## Finding the share of Ag replaced by Al that gives TaCo2Ag (P4/mmm) a chosen density

The task is to find the share of Ag replaced by Al at which the density of TaCo2Ag (P4/mmm) reaches 11.512 g/cm³, within 0.100 g/cm³. We answer this with PBE calculations in VASP. Only the settings 0, 25, 50, 75 and 100 % can be used for runs.

At 100 %, the first calculation gives 10.198 g/cm³.

With the first result too low and the first setting already at the edge of the range, there is only one direction left to search. Running 75 % next gives 10.768 g/cm³.

Fitting a straight line to the last two runs places the target at about 42 %. We take 50 %, the nearest available setting, which yields 11.326 g/cm³.

The result moved toward the target without reaching it, so the next run goes further, to 25 %, and gives 11.853 g/cm³.

At this point the search has run out of settings to try. The results for 25 % and 50 %, which sit next to each other, lie on either side of 11.512 g/cm³, but both fall outside the tolerance. We report 50 % as the closest, with 11.326 g/cm³, and note that linear interpolation would place the target near 41 %.

The following table gives each run from the steps above, in the order in which they were made.

| share replaced (%) | density (g/cm³) |
|---|---|
| 100 | 10.198 |
| 75 | 10.768 |
| 50 | 11.326 |
| 25 | 11.853 |